## Which biaxial strain in the (001) plane brings TiVO4 (I4_1md) to the target density?

At which biaxial strain in the (001) plane does the density of TiVO4 (I4_1md) come to 4.425 g/cm³, within 0.009 g/cm³? We answer this with PBEsol calculations in VASP 6.6.1. The workflow supports runs at 0, +0.75, +1.5 and +2.25 % and at no other settings.

Our first run is at 0 % and gives 4.489 g/cm³. So far the result is too high. We know that stretching a crystal usually lowers its density, and that points the search toward +1.5 %. The run with +1.5 % gave 4.404 g/cm³.

The target lies between the results at 0 % and +1.5 %, so we try +0.75 %, which lies between them. It gives 4.447 g/cm³. This one does not resolve. The target, 4.425 g/cm³, falls between the results for the neighbouring settings +0.75 % and +1.5 %, and both are outside the tolerance. +1.5 % is the closer of the two, giving 4.404 g/cm³. A straight-line estimate places the target at about +1.13 %.